Using PBEsol in VASP 6.6.1, we calculated the linear thermal expansion coefficient at 300 K for one candidate at a time in order to find which of 15 crystals of space group P-43m that contain tin reaches 4.6 ×10⁻⁶/K within 0.5 ×10⁻⁶/K.

The formation energy of each candidate, as obtained in earlier calculations, appears in the table below.

```
candidate,formation energy (eV/atom)
Si3Sn5,0.1302
Si3SnC4,0.0715
SiSn7,0.0542
Mg4Cu4Sn3Sb,-0.2322
Si7Sn,0.0780
Zr3HfNi4Sn4,-0.7399
HfTi3Ni4Sn4,-0.6097
Hf3TiNi4Sn4,-0.6597
Zr3TiNi4Sn4,-0.7023
SiSn3C4,0.5563
Hf4Ni4Ge3Sn,-0.7555
Ge5Sn3,0.0400
ZrHf3Ni4Sn4,-0.7083
ZrTi3Ni4Sn4,-0.6199
Mg4Cu4SnSb3,-0.2679
```

For crystals of space group P-43m that contain tin, previous calculations indicate that those with a higher formation energy mostly have a smaller linear thermal expansion coefficient at 300 K, and the next candidate was chosen on this basis.

The search started with Si3SnC4, yielding 2.8 ×10⁻⁶/K.

To raise the value, a candidate with a lower formation energy was selected. Mg4Cu4Sn3Sb, with -0.2322 eV/atom, gave 15.6 ×10⁻⁶/K.

A linear estimate based on the two latest results puts the target near a formation energy of 0.0288 eV/atom. The nearest remaining candidate is Ge5Sn3, with 0.0400 eV/atom, which yielded 5.8 ×10⁻⁶/K.

With the result above the target, the search moved to SiSn7, whose formation energy is higher at 0.0542 eV/atom, and obtained 4.8 ×10⁻⁶/K.

This crystal thus satisfies the target of 4.6 ×10⁻⁶/K and concludes the search.